We have 9 crystals that contain sulfur and want the one whose Young's modulus is 39.9 GPa, within 3.0 GPa. Each candidate gets its own r2SCAN calculation in the unnamed code, one after another.

Here is the volume per atom for each candidate, taken from earlier calculations:

| candidate | structure | volume per atom (Å³) |
|---|---|---|
| Cd3TeSeS | P3m1 | 29.647 |
| La3TeS2 | I4/mmm | 28.611 |
| Sn3PbSeS3 | P4/mmm | 25.790 |
| Zn3TeSeS | P3m1 | 23.523 |
| Hg3TeSeS | P3m1 | 30.226 |
| InCuTeS | P1 | 25.464 |
| PtTeS | F-43m | 25.180 |
| Zr3Te2S | R32 | 22.240 |
| Ge2SeS | P4/mmm | 20.980 |

We lean on earlier results for crystals that contain sulfur here, which show that those with a larger volume per atom mostly have a lower Young's modulus. Our first pick is La3TeS2. It comes out at 89.9 GPa. We're above the target, so we pick Hg3TeSeS, whose volume per atom of 30.226 Å³ is larger. That gives 37.1 GPa. That settles it: this crystal is the one we were looking for.